## Using thickness of a film with (10-10) faces to adjust the minimum direct gap of GaSb (wurtzite)

The question is this. At which thickness of a film with (10-10) faces does the minimum direct gap of GaSb (wurtzite) reach 0.58 eV, within 0.03 eV? We answer it with calculations using PBE in VASP. The available settings are limited to 3.8, 7.6, 11.4 and 15.2 Å. Other settings cannot be computed.

A first calculation at 15.2 Å gives 0.38 eV. The opening run, at one extreme of the settings, fell short of the target. Because of this, only settings on one side are left. We try 11.4 Å next and obtain 0.60 eV. That value is near enough to the target, so we stop after two runs.